The share of Sn replaced by Si at which Sn (diamond) reaches the longitudinal speed of sound I was after

My question here is simple: what share of Sn replaced by Si brings the longitudinal speed of sound of Sn (diamond) to 3.472 km/s, give or take 0.100 km/s? To find out, I ran PBEsol calculations in VASP 6.6.1. I could only run the calculations at 0, 12.5, 62.5, 75 and 100 %, so the answer has to come from those settings.

At 75 %, the result is 6.146 km/s. The result is too high, and I do not yet know which way to turn. At 62.5 %, I get 5.490 km/s. By a straight line through the last two points, the target should lie around 24 %. At 12.5 %, the nearest setting, the result is 3.784 km/s. Fitting a straight line to the last two runs points to about 3 %. The nearest setting, 0 %, gives 3.530 km/s. That is close enough to the target of 3.472 km/s, so the search ends after four runs.